From a set of 16 crystals of space group P-3m1, a crystal with a minimum optical phonon frequency of 49.73 cm⁻¹ (tolerance 4.00 cm⁻¹) is sought. The calculations are carried out with PBEsol in VASP 6.6.1, for one candidate at a time.

The table below shows the bulk modulus of each candidate, as obtained in earlier calculations.

| candidate | bulk modulus (GPa) |
|---|---|
| Sc2Ga3InN6 | 212.2 |
| Ga2PbH2 | 53.3 |
| Si3Ge | 87.6 |
| Ba3ZrSn2O9 | 156.3 |
| Pb3TeSe2 | 50.5 |
| Zr3C2N | 245.7 |
| Ir3Si2 | 269.3 |
| La2S3 | 61.5 |
| Li6I3N | 29.5 |
| Ti2NCl | 138.1 |
| CdPb2SeS2 | 64.7 |
| TaNb2C3 | 328.6 |
| Nb4Ru2CN | 262.8 |
| Rb2PtC2 | 40.3 |
| K3NaS2O8 | 35.2 |
| Zr2Hf2CN3 | 263.2 |

For crystals of space group P-3m1, previous results show a tendency for the minimum optical phonon frequency to be higher where the bulk modulus is higher. This is used to guide the search. The first candidate is Ti2NCl, whose minimum optical phonon frequency comes out as 101.14 cm⁻¹. With the value too high, Li6I3N is chosen next for its lower bulk modulus of 29.5 GPa. The calculation returns 44.35 cm⁻¹. A straight line through the last two results puts the target at a bulk modulus of about 39.8 GPa. Among the remaining candidates, Rb2PtC2 comes nearest, with 40.3 GPa, and it gives 36.80 cm⁻¹. With Rb2PtC2, the value departs from the target rather than approaching it, so the bulk modulus cannot be the sole guide. The search is continued. With the value too low, CdPb2SeS2 is chosen next for its higher bulk modulus of 64.7 GPa. The calculation returns 50.54 cm⁻¹. This crystal therefore meets the target of 49.73 cm⁻¹ within the tolerance and is the one sought.